# A search among films with (11-20) faces for a specified ionisation energy

Among 12 films with (11-20) faces, a crystal with an ionisation energy of 6.85 eV, within 0.05 eV, is sought. The candidates are calculated individually with LDA in Quantum ESPRESSO. The crystal structures had been relaxed beforehand with PBE.

The band gap of each candidate is known from earlier calculations and is listed below.

```
candidate       crystal structure                    film  band gap (eV)
In3As2P(11-20)               P3m1                   8.6 Å            0.8
Li4SeS(11-20)                R-3m                  10.4 Å            3.0
Cd2SeS(11-20)                   –  8 Å, Se at the surface            1.6
Hg2SeS(11-20)                P3m1                   8.7 Å            0.8
Cs2O(11-20)                  R-3m                   4.3 Å            0.8
MgBeO2(11-20)                P3m1                   9.1 Å            3.5
Pb2SeS(11-20)                R-3m                   8.6 Å            1.2
GaAlN2(11-20)                P3m1                   9.5 Å            2.2
InBP2(11-20)                  R3m                   7.4 Å            0.5
Cd2TeS(11-20)                   –  8 Å, Te at the surface            1.6
In2PN(11-20)                 P3m1                   7.8 Å            0.6
BaSrF4(11-20)                R-3m                   8.6 Å            5.6
```

Previous calculations on films with (11-20) faces show that a higher ionisation energy is mostly found together with a larger band gap. The next candidate is chosen with this in mind.

The first candidate is In3As2P(11-20), with an ionisation energy of 5.20 eV.

The last value being too low, Li4SeS(11-20) follows, with a larger band gap of 3.0 eV. It returns 5.48 eV.

Since the value falls short of the target, the next candidate has a larger band gap. This is BaSrF4(11-20) (5.6 eV), which yields 6.83 eV.

With this result inside the tolerance, the crystal is identified and the search stops.